### Searching crystals that contain arsenic for one with the wanted maximum zone-centre phonon frequency without LO shift

I went looking among 13 crystals that contain arsenic for one with a maximum zone-centre phonon frequency without LO shift of 748 cm⁻¹ (tolerance 10 cm⁻¹), running UPET 0.3.1 with PET-OMat-S on one candidate after another.

Here is the bulk modulus for each candidate, taken from earlier calculations:

| candidate | bulk modulus (GPa) |
|---|---|
| AlB3As2P2 (R3m) | 107.2 |
| Ga2In3Sb3As2 (Imm2) | 43.5 |
| In3BAs4 (Pm) | 55.4 |
| Cs3KAg2As2 (Pm) | 13.0 |
| Ga5As4P (R3m) | 62.7 |
| Al4CoAs4Se (R3m) | 60.8 |
| SrVAs2 (I4/mmm) | 64.5 |
| Zn2Pb2As3P (C2) | 48.9 |
| LiLaCdAs2 (Pmmm) | 54.4 |
| Ca3GeAs (Pm-3m) | 32.7 |
| Ga2SbAsP2 (Imm2) | 42.6 |
| Ga2AsN (P-4m2) | 88.9 |
| KPd2As2 (P4/mmm) | 59.2 |

Among crystals that contain arsenic, a higher bulk modulus has mostly gone with a higher maximum zone-centre phonon frequency without LO shift in earlier results. I let that steer which candidate to try. First up was Ga2In3Sb3As2, at 212 cm⁻¹. As the last result was too low, the search moved to a higher bulk modulus and took AlB3As2P2 (107.2 GPa), giving 754 cm⁻¹. That makes this the crystal I was after, matching 748 cm⁻¹ closely enough.